This search examines 11 single layers for an electron affinity of 4.65 eV, with a tolerance of 0.09 eV. Each candidate is calculated individually with PW91, using PySCF. The crystal structures used in these calculations had previously been relaxed with PBEsol. For each candidate, the band gap is available from earlier calculations. The values are as follows.

```
candidate	band gap (eV)
CuCl2	1.14
CrGeTe3	0.34
CuBrCl	0.82
SrIBr	4.68
Bi3SbTe6	0.88
WMoTe4	1.19
WMoTe2Se2	1.34
WMoSe4	1.58
SbAsTe2S	0.58
CrSnTe3	0.24
HgPSe2S	1.48
```

Earlier results for single layers show that those with a larger band gap mostly have a smaller electron affinity. This guides the choice of candidates.

For WMoSe4, the first candidate, the electron affinity comes out as 3.58 eV. The value is below the target. A smaller band gap is therefore sought, and CrGeTe3 (0.34 eV) is calculated next, giving 4.64 eV. The search among the crystals is therefore complete, with this crystal meeting the target of 4.65 eV.